## Finding the biaxial strain in the (10-10) plane at which RbGeI3 (R3m) reaches a target minimum direct gap

Question: at which biaxial strain in the (10-10) plane does the minimum direct gap of RbGeI3 (R3m) reach 0.262 eV, within 0.030 eV? Calculations with HSEsol in VASP 6.6.1 answer it. These calculations use structures relaxed earlier with PBEsol. Runs are possible only at -3, -1.5, 0, +1.5 and +3 %.

At 0 %, the first result is 0.533 eV. This exceeds the target, but one result cannot say which way to move. A second run at +3 % gives 0.833 eV. By a straight line through the two latest runs, the target falls at about −2.7 %. The closest setting, −3 %, yields 0.244 eV. This lies within the tolerance, so the search ends after three runs.